# Candidates from crystals of space group P3m1 that contain carbon with a prescribed elastic constant C11

We sought, among 14 crystals of space group P3m1 that contain carbon, a crystal with an elastic constant C11 of 345.9 GPa, within 10.0 GPa. The elastic constant C11 was calculated for one candidate at a time with MACE-MPA-0 in MACE 0.3.16. The table below gives the formation energy of each candidate, taken from earlier calculations.

```
candidate    formation energy (eV/atom)
Zr2NbSiC4                         −0.02
Si6GePb2C7                         0.37
Ti2TaSiC2                         −0.80
Ta2V2CN3                          −0.89
Ti3Al2Mo3C4                       −0.51
SiGePbC                            0.60
HfVC                              −0.48
Ti2NbSiC4                         −0.07
NbSi4C5                           −0.14
TaW2CN2                           −0.34
SiPbC2                             0.79
Hf2NbSiC4                         −0.09
WMoSiC                            −0.06
Ti5NbC3N3                         −1.27
```

Earlier results for crystals of space group P3m1 that contain carbon show that those with a higher formation energy mostly have a lower elastic constant C11, and this trend was used to guide the choice of candidates.

The first calculation, for Zr2NbSiC4, yields an elastic constant C11 of 202.8 GPa. As the result falls short of the target, we turned to Ti3Al2Mo3C4, whose formation energy is lower (−0.51 eV/atom). The calculated value is 385.2 GPa. The last two results, connected by a straight line, point to a formation energy of around −0.40 eV/atom. Of those remaining, TaW2CN2 lies nearest at −0.34 eV/atom and yields 500.7 GPa. Contrary to the expected trend, TaW2CN2 moves the result away from the target, so the formation energy cannot be the sole guide. As the result exceeds the target, we turned to WMoSiC, whose formation energy is higher (−0.06 eV/atom). The calculated value is 344.3 GPa. This crystal is therefore the one sought, and the search ends here.